One at a time, 12 crystals of three elements are calculated with LDA in Quantum ESPRESSO until one shows a minimum direct gap of 1.7 eV, within 0.2 eV. All structures had first been relaxed with PBEsol. For every candidate the mean atomic mass is already known, as listed below.

| candidate | mean atomic mass (u) |
|---|---|
| LiAlO2 (P4_12_12) | 16 |
| Mg2ZnO3 (I4/mmm) | 27 |
| YGaN2 (P-4m2) | 47 |
| Hf5GeN8 (F-43m) | 77 |
| Pb2P2O7 (P2_1/c) | 53 |
| ScGaN2 (Pmc2_1) | 36 |
| Cd2SeS (Cm) | 84 |
| GaInS2 (Pmn2_1) | 62 |
| Rb3Ca2Cl7 (I4/mmm) | 49 |
| TaSbO4 (Cmmm) | 61 |
| In2SeS (Pmn2_1) | 85 |
| RbScO2 (R-3m) | 41 |

Earlier results for crystals of three elements show that those with a higher mean atomic mass mostly have a smaller minimum direct gap, which guides the choice among these candidates.

Calculated first, ScGaN2 gives 2.6 eV. Next, because the value is too high, comes Rb3Ca2Cl7, whose mean atomic mass of 49 u is higher. Its result is 4.8 eV. With Rb3Ca2Cl7, the result moved further from the target, against the guide, so the mean atomic mass alone does not settle the matter. The search goes on. Since the result is too high, the next candidate has a higher mean atomic mass. This is Cd2SeS, at 84 u, and it gives 0.6 eV. A straight line through the last two results puts the target at a mean atomic mass of about 75 u. Of those left, Hf5GeN8 comes nearest (77 u), and it gives 0.8 eV. With the result below the target, GaInS2 is chosen for its lower mean atomic mass of 62 u. It gives 1.6 eV. The crystal thus meets the target within the tolerance, and the search ended.